### SrMgZrHfO6 (Pmm2): finding the pressure that gives the wanted mean nearest-neighbour distance

The task: find the pressure at which SrMgZrHfO6 (Pmm2) has a mean nearest-neighbour distance of 2.0769 Å, within 0.0010 Å. We use PBEsol in VASP 6.6.1 for each run. Pick from 0, 2, 4 and 8 GPa. Those are the only settings we can run.

The first try is at 4 GPa, and it gives 2.0701 Å. The last value was too low. Since pressure usually brings the atoms closer together, the right move is toward 0 GPa. The result there is 2.0829 Å. A straight line through the last two runs reaches the target at about 1.9 GPa. The nearest available setting is 2 GPa. It gives 2.0765 Å. That falls within the tolerance. We are done after three runs.